**Finding the pressure that gives a target density for CdSe (zinc blende)**

The aim is the pressure at which CdSe (zinc blende) has a density of 6.000 g/cm³ (tolerance 0.020 g/cm³). Runs were done with LDA+SOC in VASP 6.6.1. There are no runs outside 0, 1, 2, 3 and 4 GPa, so intermediate settings cannot be checked.

A first run at 0 GPa yields 5.805 g/cm³. Current result: too low. Pressure raises the density, so the correction points one way, and 2 GPa is the next run. It gives 5.995 g/cm³. That is close enough to 6.000 g/cm³ to be within the tolerance, so no further runs are needed.